**Finding the biaxial strain in the (0001) plane at which Fe6SnAs (P-6m2) reaches a set density**

Aim of these runs: find the biaxial strain in the (0001) plane at which the density of Fe6SnAs (P-6m2) comes to 8.58 g/cm³ within 0.02 g/cm³. Method: PBE, program: VASP. The settings available to me are -3, -2, -1 and 0 %, and no others.

First run at 0 %: 8.27 g/cm³.

The value so far is too low. Since stretching a crystal usually lowers its density, I moved to -1 %, which gives 8.37 g/cm³.

The linear estimate from the last two runs is about -3.1 %. Nearest setting available: -3 %. Result: 8.59 g/cm³.

Close enough to 8.58 g/cm³. I stop the search after three runs.